The aim is to find, among 13 films with (010) faces that contain tellurium, one with an ionisation energy of 5.169 eV, give or take 0.030 eV. Candidates are calculated one by one with PBE in Quantum ESPRESSO.

Each candidate's mean nearest-neighbour distance is available from earlier work, summarised here:

```
candidate        crystal structure    film  mean nearest-neighbour distance (Å)
Ge2TeS(010)                     Cm   8.1 Å                                2.518
Cd4Te3Se(010)                   Cm   4.6 Å                                2.702
ZnHg2Te3(010)                 Imm2  13.8 Å                                2.736
TeO2(010)               P2_12_12_1  10.2 Å                                1.892
Zn5Te2SeS2(010)               Imm2   8.2 Å                                2.434
Ge3TeSeS(010)                   Cm   8.0 Å                                2.537
CuTe2Br(010)                P2_1/c   7.2 Å                                2.511
Zn3TeSeS(010)                   Cm   4.1 Å                                2.357
Cd3TeSeS(010)                 Imm2   8.9 Å                                2.616
Cd5Te3Se2(010)                  Cm   6.9 Å                                2.700
Sc2GeTe3Se(010)               Imm2   8.8 Å                                2.723
RbKLa2Te4(010)                C2/m   4.7 Å                                3.205
ZnCdHgTe3(010)                  Cm   6.9 Å                                2.712
```

For films with (010) faces that contain tellurium, earlier data suggest the mean nearest-neighbour distance and the ionisation energy mostly move in opposite directions: a larger mean nearest-neighbour distance usually means a lower ionisation energy. This steers the search.

For the first candidate, Ge3TeSeS(010), the calculated ionisation energy is 4.956 eV.

Too low, so the next pick has a smaller mean nearest-neighbour distance. That is Zn5Te2SeS2(010), at 2.434 Å, and it comes out at 5.169 eV.

This crystal meets the target, so the search is done.